## Screening crystals that contain tantalum for a chosen value of the Fermi velocity

Among 12 crystals that contain tantalum, the aim is to find one with a Fermi velocity of 4.040 ×10⁵ m/s, within 0.200 ×10⁵ m/s, calculating one candidate at a time with vdW-DF-cx in SIESTA 5.4.2.

For each candidate, the volume per atom is already known from earlier calculations and is given in the following table.

```json
[
  {"candidate": "TaC (rock salt)", "volume per atom (Å³)": 11.05},
  {"candidate": "TaNbW2 (Pmmm)", "volume per atom (Å³)": 16.62},
  {"candidate": "TaNbC2 (R-3m)", "volume per atom (Å³)": 11.09},
  {"candidate": "TaNbC2 (P4/mmm)", "volume per atom (Å³)": 11.12},
  {"candidate": "TaS2 (R3m)", "volume per atom (Å³)": 18.74},
  {"candidate": "TaWSi (P3m1)", "volume per atom (Å³)": 16.48},
  {"candidate": "TaNbW2 (P4/mmm)", "volume per atom (Å³)": 16.62},
  {"candidate": "TaRhWMo (F-43m)", "volume per atom (Å³)": 15.70},
  {"candidate": "TaRh3 (Cu3Au type)", "volume per atom (Å³)": 14.38},
  {"candidate": "TaV (Cmmm)", "volume per atom (Å³)": 15.63},
  {"candidate": "Ta3Zn (Pmm2)", "volume per atom (Å³)": 17.02},
  {"candidate": "TaSbCl (P3m1)", "volume per atom (Å³)": 21.93}
]
```

Among crystals that contain tantalum, a larger volume per atom has mostly gone with a lower Fermi velocity in earlier results, and the choice of candidates follows this.

For TaNbC2 (R-3m), the first candidate, the Fermi velocity comes out as 7.424 ×10⁵ m/s. Next comes TaRhWMo, chosen for its larger volume per atom of 15.70 Å³ because the last result was too high, and it yields 3.105 ×10⁵ m/s. The last two results, joined by a straight line, point to a volume per atom of about 14.70 Å³. With 14.38 Å³, TaRh3 comes closest of the remaining candidates. Its result is 5.282 ×10⁵ m/s. A straight line through the last two results puts the target at a volume per atom of about 15.13 Å³. Of the candidates left, TaV comes nearest at 15.63 Å³, and it gives 4.029 ×10⁵ m/s. With this result inside the tolerance, the search among crystals ends after four runs.